I looked for a crystal among 11 crystals that contain oxygen with a band gap of 2.48 eV, give or take 0.20 eV. Each candidate was calculated in turn with mBJ in VASP 6.6.1. Before these calculations, the structures had been relaxed with PBE. Known mean atomic mass of the candidates:

| candidate | structure | mean atomic mass (u) |
|---|---|---|
| SiGeSn2O8 | Pmmm | 39 |
| CaSnB2O6 | R-3 | 28 |
| TaO2F | P4_2/mmc | 58 |
| WSnO5 | Pm | 55 |
| Sr2TiSnO6 | Fm-3m | 44 |
| BaSrZrTiO6 | Pmmm | 46 |
| Sr4MgZnB4O12 | C2/m | 31 |
| ScTaGe2O6 | Fm-3m | 47 |
| LaYMgO4 | I4mm | 45 |
| K2MgSnO4 | F-43m | 36 |
| Cd2HgO3 | Cm | 79 |

The choice follows a trend seen earlier among crystals that contain oxygen, where a higher mean atomic mass mostly goes with a smaller band gap.

The search starts at Sr2TiSnO6, whose band gap is 3.56 eV. Since the result is above the target, I picked WSnO5, with a higher mean atomic mass of 55 u. Its result is 1.54 eV. The linear estimate from the last two points gives a mean atomic mass of about 50 u. Of the remaining crystals, ScTaGe2O6 comes closest at 47 u, with 2.59 eV. ScTaGe2O6, at 2.59 eV, meets the target.